The effective hole mass of crystals of space group P-4m2 and a search for a target value

Which of 12 crystals of space group P-4m2 has an effective hole mass of 0.77 mₑ, within 0.05 mₑ? We calculate the effective hole mass with r2SCAN in VASP 6.6.1, one candidate at a time.

First, the band gap of every candidate. Earlier calculations give these values:

| candidate | band gap (eV) |
|---|---|
| Ca4Te3Se | 3.042 |
| HfSnS4 | 1.469 |
| Hf3GeO8 | 1.698 |
| Al3CuAs2Se2 | 1.395 |
| MgZn2PbTe4 | 1.054 |
| Si11Ge | 0.720 |
| Si7Ge | 0.733 |
| AlGaIn2P4 | 1.752 |
| CdSnS2 | 0.851 |
| Hf4SiGeSn2O16 | 3.854 |
| GaBN2 | 3.609 |
| MgZnO2 | 2.509 |

Among crystals of space group P-4m2, a larger band gap mostly goes with a larger effective hole mass, according to earlier results. That helps us pick the next candidate.

1. We begin with MgZn2PbTe4 and get 0.70 mₑ.
2. That is too low. So next we pick a crystal with a larger band gap: Al3CuAs2Se2, at 1.395 eV. It gives 0.50 mₑ.
3. For Al3CuAs2Se2, the value went the wrong way. The rule of thumb did not hold here. The band gap is only part of the story, so we continue. We are below the target. So we look for a larger band gap. Hf3GeO8, at 1.698 eV, gives 1.42 mₑ.
4. Using a straight line through the last two results, we aim for a band gap near 1.484 eV. The best match left is HfSnS4, at 1.469 eV. It gives 0.75 mₑ.

That is close enough to 0.77 mₑ. This crystal is the one we wanted.